## Finding a crystal with a given maximum zone-centre phonon frequency without LO shift among crystals that contain vanadium

This search looks through 11 crystals that contain vanadium for a maximum zone-centre phonon frequency without LO shift of 304 cm⁻¹, within 20 cm⁻¹. I ran MACE-MPA-0 calculations in MACE for one candidate after another. From earlier calculations I already have the mean nearest-neighbour distance for every candidate, as shown in the following table.

| candidate | structure | mean nearest-neighbour distance (Å) |
|---|---|---|
| HfVP2 | Imm2 | 2.476 |
| Ta2NbVC2 | P3m1 | 2.148 |
| VH | rock salt | 1.991 |
| VSnS4 | Imma | 2.425 |
| Ti7V | P-6m2 | 2.806 |
| VBiN2F2 | Cmmm | 1.996 |
| Li3V2SbO6 | C2/m | 2.079 |
| ZrHfVN3 | I4mm | 2.166 |
| VAlAs2Br2 | I-4m2 | 2.516 |
| Zr5VN6 | C2/m | 2.238 |
| V5Mn5Si6 | P31m | 2.394 |

For crystals that contain vanadium, earlier results show that a larger mean nearest-neighbour distance mostly goes with a lower maximum zone-centre phonon frequency without LO shift, and I choose the next candidate on that basis.

My first calculation was for Ta2NbVC2. It gave 586 cm⁻¹. To bring the value down, I picked HfVP2, with a larger mean nearest-neighbour distance (2.476 Å), and got 347 cm⁻¹. From a straight line through the last two results, the target lies at a mean nearest-neighbour distance of about 2.535 Å. The run for VAlAs2Br2, the nearest remaining candidate at 2.516 Å, gave 294 cm⁻¹. That matches the target of 304 cm⁻¹ within the tolerance, so this is the crystal I was after.